Problem: at which pressure does the volume per atom of MgCu2SiO4 (P-3m1) reach 10.2 Å³, within 0.1 Å³? We answer this with SevenNet-0 calculations in SevenNet 0.13.0. Calculations are available only at the following settings: 0, 3, 6 and 9 GPa.

To start, we try 0 GPa, which gives 10.9 Å³. So far the result is too high. We know that pressure lowers the volume per atom. Following that, the next run uses 6 GPa and yields 10.4 Å³.

Drawing a straight line through the last two points gives an estimate of about 8.4 GPa. We run the nearest setting, 9 GPa, and get 10.2 Å³. So 9 GPa is the answer, giving 10.2 Å³.